Matching a target Debye temperature among crystals of space group R3m that contain germanium

The search covers 16 crystals of space group R3m that contain germanium. The goal is a Debye temperature of 458 K, within 20 K. Each candidate is calculated in turn with PET-OMAD-S in UPET 0.3.1. Known beforehand is the mean atomic mass of every candidate:

| candidate | mean atomic mass (u) |
|---|---|
| GeS | 52.34 |
| Si7Ge3 | 41.45 |
| Si9Ge | 32.54 |
| Ge4Te3Se | 94.04 |
| HfSi4GeN8 | 33.97 |
| Ge4PbTe2Se3 | 98.98 |
| Ge4SnTe2S3 | 76.06 |
| Si8GeSn | 41.60 |
| Si3Ge11 | 63.08 |
| MgSiGe | 41.67 |
| Si5Ge3Sn2 | 59.57 |
| Si4Ge4SnC | 53.36 |
| Si4GePbN8 | 36.02 |
| Ge7Pb3 | 113.00 |
| Si3Ge | 39.22 |
| Si7Ge3Sn4 | 63.52 |

For crystals of space group R3m that contain germanium, earlier results link mean atomic mass and Debye temperature. A higher mean atomic mass usually comes with a lower Debye temperature. The next candidate is chosen on this basis. First comes GeS, with a Debye temperature of 326 K. That is too low. The next candidate has a lower mean atomic mass. It is Si4GePbN8, at 36.02 u, and it gives 771 K. A linear estimate from the last two results gives a mean atomic mass of about 47.50 u. The nearest remaining candidate is MgSiGe, with 41.67 u. Its result is 381 K. A straight line through the last two results puts the target at a mean atomic mass of about 40.55 u. Of the candidates left, Si7Ge3 is closest, at 41.45 u. It gives 451 K. This is the crystal sought. The search took four runs.